### Finding the thickness of a film with (11-20) faces that gives Hg (hcp) its target work function

We want the thickness of a film with (11-20) faces at which the work function of Hg (hcp) comes to 4.716 eV, give or take 0.009 eV. Calculations with PBEsol in Quantum ESPRESSO should tell us. The choice is restricted to the settings we can actually run, which are 6.5, 11.4, 16.2 and 21.1 Å.

Our first run is at 11.4 Å. It comes out at 4.593 eV. This falls short of the target, but from one run the direction is unclear. A run at 21.1 Å gives 4.717 eV. Close enough to the target of 4.716 eV, so we are done after two runs.